# Tuning the effective hole mass of KH (rock salt) by pressure

At which pressure does the effective hole mass of KH (rock salt) reach 0.85 mₑ, within 0.01 mₑ? LDA calculations in VASP 6.6.1 answer this. Calculations are available only at 0, 1.5, 3 and 6 GPa.

The first run, at 0 GPa, gives 0.94 mₑ. A value above the target at the end of the range leaves only one direction open. The run with 3 GPa comes next and gives 0.80 mₑ.

Drawing a straight line through the last two runs puts the target near 1.9 GPa. The closest available setting is 1.5 GPa, which gives 0.85 mₑ. The result meets the target of 0.85 mₑ within the tolerance. The search is complete.